The goal here is to find the biaxial strain in the (100) plane at which ZrHfS4 (P2/m) has a band gap of 1.02 eV, within 0.01 eV. We answer this with r2SCAN+rVV10, using VASP. For the structure relaxation, PBE+D3(BJ) was used, which is not the method behind the values shown here. You may choose only among -2, -1, 0, +1 and +2 %, since no other settings can be run.

At +1 %, the first run gives a value of 1.07 eV. The value is above the target. With only one run, the direction is not yet known, so we try -1 % next, which gives 0.96 eV. A linear estimate from the last two runs puts the target near +0.1 %. The nearest setting we can use is 0 %. It gives 1.02 eV. This meets the tolerance, and the search finishes.